### Looking through crystals that contain arsenic for the right Young's modulus

This example shows how to search 13 crystals that contain arsenic for a Young's modulus of 88.18 GPa, to within 0.70 GPa, by calculating the Young's modulus of one candidate at a time with GFN1-xTB in tblite.

The table below lists the volume per atom of each candidate, taken from earlier calculations.

| candidate | structure | volume per atom (Å³) |
|---|---|---|
| AlGa7As6P2 | R3 | 21.405 |
| Al3AsP2 | Cc | 21.422 |
| Al7As2P3N2 | Imm2 | 18.471 |
| Ga2AsP | P3m1 | 23.172 |
| AlGa5As6 | P31m | 23.617 |
| Al5GaAs2P4 | Pm | 21.594 |
| Al7GaAs4P4 | Pmm2 | 21.615 |
| Ga5As2P3 | R3m | 23.047 |
| Al8As5P3 | Amm2 | 21.506 |
| Al4As3P | Pc | 21.539 |
| AlGa6InAs6P2 | Cm | 23.442 |
| B4SbAsP2 | Pmm2 | 13.292 |
| Al4Ga2As5P | P3m1 | 22.276 |

For crystals that contain arsenic, earlier results suggest that the Young's modulus is mostly lower where the volume per atom is larger. This is our guide in choosing the next candidate.

We begin with Al4Ga2As5P, which gives a Young's modulus of 79.30 GPa. That falls short of the target, so we choose a candidate with a smaller volume per atom, namely Al7GaAs4P4 at 21.615 Å³. The calculation gives 86.66 GPa. If we draw a straight line through the last two results, the target falls at a volume per atom of roughly 21.478 Å³. The closest remaining candidate is Al8As5P3 (21.506 Å³), which gives 82.79 GPa. For Al8As5P3, the result moved away from the target, not towards it. The volume per atom clearly does not tell the whole story, so the search goes on. Since the value is too low, we look for a smaller volume per atom. AlGa7As6P2 has 21.405 Å³, and its result is 87.77 GPa. This lies within the tolerance, so we have found our crystal after four runs.